**Selecting crystals that contain calcium by transverse speed of sound**

Which of 11 crystals that contain calcium has a transverse speed of sound of 2.6 km/s, within 0.1 km/s? Candidates are calculated one after another with SevenNet-l3i5 in SevenNet.

The mean atomic mass of each candidate is already known:

```
candidate    structure  mean atomic mass (u)
CaIrS2O           Cmcm                 62.48
SrCa2N2          P-3m1                 39.16
CaSn2PbO6       P4/mmm                 58.07
Ca3Hf4SnO12       Im-3                 57.24
Na3CaYSe4        P-43m                 57.09
Ca2ZrTiO6         C2/m                 31.52
Ca3MgO           Pm-3m                 32.11
Ca3Al2GaSb        Imm2                 52.24
Ca6GeSnO2       P4/mmm                 46.38
CaAl2C2          P-3m1                 23.61
Ca2Ti2O5        P4/mmm                 28.43
```

Among crystals that contain calcium, a higher mean atomic mass has mostly gone with a lower transverse speed of sound in earlier results, and the search uses this to choose.

A first calculation, for Ca2Ti2O5, yields 4.0 km/s. With the result too high, Ca3Al2GaSb is chosen for its higher mean atomic mass of 52.24 u. It returns 2.4 km/s. Linear estimate: a mean atomic mass near 49.26 u. The closest remaining candidate is Ca6GeSnO2, at 46.38 u, with a result of 3.1 km/s. No match was found. Judging by the results gathered and the rule used to steer the search, the expected mean atomic mass lies between 46.38 u and 52.24 u, but none of the candidates not yet tried falls within it. Of the crystals computed, Ca3Al2GaSb came closest, at 2.4 km/s.